Biaxial strain in the (001) plane and the band gap of Sc3Al3Ga2P8 (Cmm2)

This part of the data set records a search for the biaxial strain in the (001) plane that brings the band gap of Sc3Al3Ga2P8 (Cmm2) to 0.77 eV, to within 0.01 eV, using calculations with LDA in GPAW. The geometries come from an earlier relaxation with r2SCAN and were kept as they were for the present calculations. Calculations in this data set can be run only at -1.6, -0.8, 0, +0.8 and +1.6 %, and no intermediate settings are available.

The first run, at 0 %, gives 0.73 eV. This is too low, and a single run does not show which way to move, so a second run is made at −0.8 %, which gives 0.68 eV. Drawing a straight line through the two most recent results puts the target at about +0.64 %. The closest setting that can be used is +0.8 %, which gives 0.77 eV. The result falls within the tolerance around the target 0.77 eV, which ended the search after three runs.